The question is at which strain along [110] under uniaxial stress the maximum zone-centre phonon frequency without LO shift of Al2SbAs (P-4m2) reaches 360.3 cm⁻¹, to within 0.4 cm⁻¹. Calculations with GPAW at the PBEsol level are used to answer it. Calculations are, however, available only at -2, -1, 0, +1 and +2 %, so the answer must be drawn from these settings alone.

We begin at 0 %, which gives 356.2 cm⁻¹.

As the value is below the target and the direction is not yet known, a second point is taken at -2 %, giving 360.0 cm⁻¹.

This agrees with the target of 360.3 cm⁻¹ to within the tolerance, and the search ends after two runs.